The question considered is which biaxial strain in the (100) plane brings the density of Ru2I3Br3 (Amm2) to 5.834 g/cm³, with a tolerance of 0.020 g/cm³. It is answered by PBE+D3(BJ) calculations in GPAW. The search is restricted to the computed settings, namely -0.8, 0, +0.8 and +1.6 %.

A first calculation at 0 % gives 5.948 g/cm³.

As stretching a crystal usually lowers its density, and the value obtained so far was too high, the search continued with +1.6 %. The result was 5.784 g/cm³.

A straight line through the last two runs reaches the target at about +1.11 %. The nearest available setting is +0.8 %, which gives 5.867 g/cm³.

No setting meets the tolerance. The target of 5.834 g/cm³ lies between the results for the neighbouring settings +0.8 % and +1.6 %, but neither is close enough. The closer of the two is +0.8 %, with 5.867 g/cm³. A straight line between the two results reaches the target at about +1.12 %.